This search looks through 12 crystals of four elements for a maximum zone-centre phonon frequency without LO shift of 280.0 cm⁻¹, within 20.0 cm⁻¹. I ran PET-OMat-S calculations in UPET 0.3.1 for one candidate after another.

From earlier calculations I already have the volume per atom for every candidate, as shown in the following table.

\begin{tabular}{lr}
\hline
candidate & volume per atom (Å³) \\
\hline
Hf3V2CN4 (R3m) & 10.8 \\
CaCoNiSi2 (I-4m2) & 15.1 \\
HfV2WO8 (P2) & 13.0 \\
AlNiCuIr (Pmmm) & 12.6 \\
Sc2GeTe3Se (Imm2) & 28.2 \\
Cd2GePbAs4 (I-4) & 28.8 \\
GaInBiAs (Pmm2) & 31.6 \\
HfV2SiO8 (I-4) & 10.0 \\
V3Co4NiSi4 (Pm) & 11.9 \\
CoPtRu2Si8 (R3m) & 14.9 \\
NaMgCuTe2 (P-4m2) & 28.3 \\
CoPtRuSi6 (P3m1) & 14.8 \\
\hline
\end{tabular}

For crystals of four elements, earlier results show that a larger volume per atom mostly goes with a lower maximum zone-centre phonon frequency without LO shift, and I choose the next candidate on that basis.

1. I started with GaInBiAs and obtained 195.6 cm⁻¹.
2. Since the value falls short of the target, I took NaMgCuTe2, whose volume per atom is smaller at 28.3 Å³. The result was 279.2 cm⁻¹.

This is the crystal the search was meant to find, and no further candidates need checking.